To find the strain along [001] under uniaxial stress that gives C (diamond) a band gap of 5.01 eV within 0.04 eV, I ran HSE06@PBE calculations in GPAW 26.7.0. The geometries come from a prior relaxation with PBEsol. We can only run the calculations at -3, -2, -1 and 0 %.

Starting at 0 % gives 5.27 eV. With the first run at the limit of the range giving a value that was too high, every remaining setting lies on one side of it. Next in line was -1 %, which gave 4.98 eV. That is within the tolerance of the target, so the search ends here. An interpolation between the runs places exactly 5.01 eV at about -0.90 %.